At which biaxial strain in the (100) plane does Fe2CoPd5 (P4/mmm) have an in-plane stress of -5.391 GPa, to within 0.500 GPa? We address this with PBEsol calculations in VASP. Only the settings -1.5, -0.75, +0.75 and +1.5 % were available for the runs.

The starting point is -0.75 %. It gives -2.760 GPa.

The value obtained so far is too high. Since more stretching needs more tensile stress, the search moves to -1.5 %. This run gives -5.573 GPa.

The result falls within the tolerance. In total, the search took two runs.

The exact target of -5.391 GPa would lie at roughly -1.451 %, by interpolation between the runs.